Adjusting biaxial strain in the (100) plane to reach a specified strain normal to the plane in Mn2AlSb (P2_1)

The aim is to find the biaxial strain in the (100) plane at which Mn2AlSb (P2_1) has a strain normal to the plane of 1.4 %, within 0.1 %. Each run is a PBE calculation in the unnamed plane-wave code. The available settings are -1.6, -0.8, +0.8 and +1.6 %, and runs at any other setting are not possible.

At +0.8 %, the result is −0.6 %.

Because a crystal that is stretched in a plane usually gets thinner across it, a value that is too low calls for a move toward −1.6 %. That run gives 1.3 %.

This is within the tolerance, and the search ends after two runs.